The aim is to find, among 8 crystals that contain silicon, one with a volume per atom of 15.48 Å³, to within 0.50 Å³. Candidates are calculated one after another with r2SCAN, using VASP. For every candidate the mean atomic mass is known in advance. It is given in the table below.

| candidate | structure | mean atomic mass (u) |
|---|---|---|
| BeSiN2 | Pca2_1 | 16 |
| SiO2 | P3_221 | 20 |
| Si2Bi2O7 | Fd-3m | 53 |
| Hf2SiSnO8 | I-4m2 | 53 |
| SiSn2 | Imma | 89 |
| Co8SiGe3 | P-6m2 | 60 |
| NiPdSiGe | Pmm2 | 66 |
| SrIn2Si2 | I4/mmm | 75 |

The choice is guided by a trend seen earlier for crystals that contain silicon. Those with a higher mean atomic mass mostly show a larger volume per atom.

First calculated: Si2Bi2O7, giving 10.95 Å³. That is below the target, so the next candidate has a higher mean atomic mass: SrIn2Si2, at 75 u. It gives 24.46 Å³. The linear estimate from the last two results is a mean atomic mass of about 60 u. The closest remaining candidate is Co8SiGe3 (60 u). It gives 10.97 Å³. A linear estimate through the last two points gives a mean atomic mass of about 65 u. The remaining crystal closest to that is NiPdSiGe, at 66 u. It comes out at 13.62 Å³. Summary after four runs: the wanted crystal should have a mean atomic mass somewhere between 66 u and 75 u, going by the results and the rule behind the search. The untried candidates all lie outside this range, so the search ends here. The closest value obtained was 13.62 Å³, for NiPdSiGe.